## Which of the sheets that contain tellurium meets a set electron affinity

Which of 9 sheets that contain tellurium has an electron affinity of 3.71 eV, within 0.03 eV? We calculate the electron affinity one candidate at a time with PBEsol+D3 in SIESTA. The structures had been relaxed beforehand with PBE+D3(BJ).

From earlier calculations, the band gap of every candidate is already known:

| candidate | form | band gap (eV) |
|---|---|---|
| Bi2Sb2Te3Se3 | 2 layers | 0.37 |
| BiSb5Te6Se3 | single layer | 0.73 |
| BiSb3Te6 | 2 layers | 0.45 |
| GaTe | single layer | 1.60 |
| BiSbTeSe2 | 2 layers | 0.69 |
| BiSbTe3 | 2 layers | 0.48 |
| BiSb3Te4Se2 | 2 layers | 0.42 |
| As2Te3 | single layer | 0.68 |
| In2Te5 | 2 layers | 0.85 |

Earlier results for sheets that contain tellurium show that those with a larger band gap mostly have a smaller electron affinity. This guides the choice of candidates.

First up is In2Te5: 4.02 eV. Too high. Moving to a larger band gap, we try GaTe (1.60 eV) and get 3.70 eV. With this result, the crystal that was looked for is found after two runs.